Target: mean nearest-neighbour distance of Mg (hcp) equal to 3.151 Å, within 0.003 Å. The thickness of a film with (10-10) faces needed is found from EAM calculations in LAMMPS 22 Jul 2025. Calculations can be carried out at 5.5, 11, 16.5 and 22 Å and at no other settings.

Run 1, at 22 Å: 3.159 Å. 11 Å was chosen next, because the first run, made at one end of the range, had given a value that was too high and left settings on only one side. It gave 3.139 Å. Bracketed by 11 Å and 22 Å, the target is next sought at 16.5 Å: 3.152 Å. This is within the tolerance, and the search ends.